Search over pressure for a set volume per atom of HgSe (rock salt)

The question is which pressure brings the volume per atom of HgSe (rock salt) to 23.79 Å³, within 0.09 Å³. Calculations with optB88-vdW in Quantum ESPRESSO 7.5 answer it. The available settings are 0, 1.5, 3, 4.5 and 6 GPa. No others can be run.

First setting: 0 GPa. Result: 24.33 Å³.
The value so far is too high. It is known that pressure lowers the volume per atom. This points to 1.5 GPa. The run there gave 23.76 Å³.
This meets the target of 23.79 Å³ within the tolerance. The search stops after two runs.
By interpolation, the setting for exactly 23.79 Å³ is about 1.42 GPa.